Target: surface energy equal to 1.80 J/m² within 0.06 J/m², among 13 films that contain aluminium. Method SevenNet-0+D3(BJ), code SevenNet 0.13.0, one candidate per run.

Earlier calculations give the following mean nearest-neighbour distances for the candidates:

<table>
<tr><th>candidate</th><th>crystal structure</th><th>film</th><th>mean nearest-neighbour distance (Å)</th></tr>
<tr><td>AlAs(110)</td><td>zinc blende</td><td>8.1 Å</td><td>2.430</td></tr>
<tr><td>Sc3Al2N5(110)</td><td>C2/m</td><td>11.6 Å</td><td>2.013</td></tr>
<tr><td>Al2SiGeO7(010)</td><td>Cm</td><td>7.8 Å</td><td>1.727</td></tr>
<tr><td>AlGaO3(11-20)</td><td>R3c</td><td>7.3 Å</td><td>1.852</td></tr>
<tr><td>Al2InAs2P(010)</td><td>Cm</td><td>6.1 Å</td><td>2.404</td></tr>
<tr><td>AlGa2Sb3(11-20)</td><td>P3m1</td><td>8.6 Å</td><td>2.636</td></tr>
<tr><td>GaAlP2(11-20)</td><td>P3m1</td><td>5.8 Å</td><td>2.335</td></tr>
<tr><td>Al2Ga2InP5(100)</td><td>Imm2</td><td>5.9 Å</td><td>2.362</td></tr>
<tr><td>Al2GaSb3(010)</td><td>Imm2</td><td>13.0 Å</td><td>2.647</td></tr>
<tr><td>AlGa2N3(11-20)</td><td>P3m1</td><td>9.5 Å</td><td>1.884</td></tr>
<tr><td>Al2GaAsP2(010)</td><td>Imm2</td><td>3.9 Å</td><td>2.328</td></tr>
<tr><td>AlGaIn2O6(11-20)</td><td>R-3</td><td>7.9 Å</td><td>1.938</td></tr>
<tr><td>ScAlInN3(11-20)</td><td>P3m1</td><td>9.4 Å</td><td>2.034</td></tr>
</table>

Earlier results for films that contain aluminium show that those with a larger mean nearest-neighbour distance mostly have a lower surface energy. That guides the choice here.

The calculated surface energy of AlGaIn2O6(11-20), the first candidate, is 1.09 J/m². Since the value is too low, a smaller mean nearest-neighbour distance is needed. Al2SiGeO7(010), with 1.727 Å, gives 1.79 J/m². That is close enough to 1.80 J/m² to be within the tolerance, so this crystal is the one sought.